Adjusting the biaxial strain in the (001) plane to reach a set volume per atom in LiI (rock salt)

At which biaxial strain in the (001) plane does the volume per atom of LiI (rock salt) come to 25.326 Å³, within 0.050 Å³? This was determined from PBEsol calculations performed in Quantum ESPRESSO. Runs are available at -3, -2, -1 and 0 % and at no other settings.

We began at 0 %, which yielded 25.704 Å³. The current result was too high, and given that stretching a crystal usually gives it more volume, the appropriate next setting was −1 %. This run returned 25.346 Å³. The result is within the tolerance, and no further runs were needed. In total the search took two runs.